At which biaxial strain in the (111) plane the volume per atom of Sr3SbN (Pm-3m) comes to 26.445 Å³, within 0.050 Å³, is settled here by calculations with PET-OMAD-S+D3(BJ) in UPET 0.3.1. Only the settings 0, +0.8, +1.6 and +2.4 % were available for the runs.

First, 0 % is tried, giving 25.788 Å³. It is known that stretching a crystal usually gives it more volume. With the present value too low, the next run therefore uses +0.8 %, which yields 26.108 Å³. From a straight line through the last two points, about +1.64 % should reach the target. Running at the nearest setting, +1.6 %, gives 26.446 Å³. With this value inside the tolerance, the search is complete after three runs.